The task is to find a thickness of a film with (111) faces for Mg2Sc6O (Fm-3m). At that thickness of a film with (111) faces, the mean nearest-neighbour distance should be 2.412 Å, within 0.001 Å. Calculations with r2SCAN in the unnamed code answer this. The settings at which a calculation may be performed are restricted to 5.2, 10.4, 15.6 and 20.8 Å.

At 20.8 Å, the first run yields 2.439 Å.

The first run used a setting at one end of the range. Its result was too high. Only settings on one side remain. The next run uses 15.6 Å. It gives 2.437 Å.

The last step went the right way but not far enough. So the next run is further on, at 10.4 Å. It gives 2.432 Å.

The value moved toward the target. It did not reach it. A run at 5.2 Å, further in the same direction, gives 2.413 Å.

The target is 2.412 Å, and this is within the tolerance. We stop here.